Which of 16 crystals of four elements has a band gap of 2.267 eV, within 0.200 eV? I calculate the band gap with LDA in GPAW 26.7.0, one candidate at a time. All structures come from an earlier relaxation with PBE.

For every candidate I already know the mean atomic mass, as the following table shows.

```
candidate           mean atomic mass (u)
SrHfAl2O6 (Imm2)                   41.61
CaZr2SnO6 (P4/mmm)                 43.72
SrSn2PbO6 (I-42m)                  62.82
Sc2Co2SiSn (Fmm2)                  59.10
Ba2TiRuO6 (P4/mmm)                 51.96
TaNbAsP (Pmm2)                     94.94
ZrTaNb4N6 (P3m1)                   60.65
HfNbVSi6 (P2)                      54.54
Li2TaOF5 (P3_1)                    33.98
ZrTiPb2O6 (Pmm2)                   64.95
ScGaIn2N4 (Cm)                     50.04
LaYAl2O6 (Imm2)                    37.78
Ba2NbSbO6 (Amm2)                   58.53
KMg4AsO3 (P-6m2)                   28.80
Na2Al2SiSb (P4mm)                  41.63
ZnHgTeSe (P3m1)                   118.14
```

Earlier results on crystals of four elements link a higher mean atomic mass to a smaller band gap in most cases, and I rely on that when picking candidates. My first calculation is for Li2TaOF5, and it gives 4.584 eV. Too high, so the next candidate should have a higher mean atomic mass. I pick ZrTiPb2O6, with 64.95 u, which gives 2.282 eV. This crystal meets the requirement, so no further candidates need to be checked.